Selecting among films with (010) faces that contain oxygen a crystal with a chosen ionisation energy

Here we search 10 films with (010) faces that contain oxygen for one with an ionisation energy of 5.7 eV, accepting a deviation of 0.1 eV. The calculations, made one candidate at a time, use PBEsol in VASP. Earlier calculations have already given the mean nearest-neighbour distance of every candidate. These values are collected in the following table.

| candidate | crystal structure | film | mean nearest-neighbour distance (Å) |
|---|---|---|---|
| V2CdO6(010) | C2/m | 3.6 Å | 1.742 |
| MgZn2CdO4(010) | Cm | 5.0 Å | 1.933 |
| ZrTiO4(010) | P2_1/m | 3.6 Å | 1.882 |
| Zn2SO(010) | Cm | 10.4 Å | 2.020 |
| YNbO4(010) | C2/c | 10.9 Å | 1.926 |
| NaCo2AgO4(010) | C2/m | 5.7 Å | 1.970 |
| TaVO5(010) | P2_1/m | 3.7 Å | 1.766 |
| Hf2TiO6(010) | – | 8 Å, Ti at the surface | 1.942 |
| Ge2N2O(010) | Cmc2_1 | 8.7 Å | 1.770 |
| MgZnO2(010) | C2/m | 4.5 Å | 2.033 |

To choose among the candidates, we can draw on earlier results for films with (010) faces that contain oxygen. In these, crystals with a larger mean nearest-neighbour distance mostly have a lower ionisation energy.

To begin with, we calculate MgZnO2(010) and find an ionisation energy of 4.5 eV. We are below the target, so we look for a smaller mean nearest-neighbour distance. The choice falls on Hf2TiO6(010), with 1.942 Å, which gives 4.8 eV. This is too low, so we next choose a crystal with a smaller mean nearest-neighbour distance: ZrTiO4(010), whose mean nearest-neighbour distance is 1.882 Å. It gives 7.7 eV. If we draw a straight line through the last two results, we expect the target near a mean nearest-neighbour distance of 1.923 Å. The closest remaining crystal is YNbO4(010) (1.926 Å), which yields 7.1 eV. The result exceeds the target. Following the rule of thumb, we move to a larger mean nearest-neighbour distance and calculate MgZn2CdO4(010), whose mean nearest-neighbour distance is 1.933 Å. The result is 5.7 eV. This is the crystal we were looking for, and the search ends here after five runs.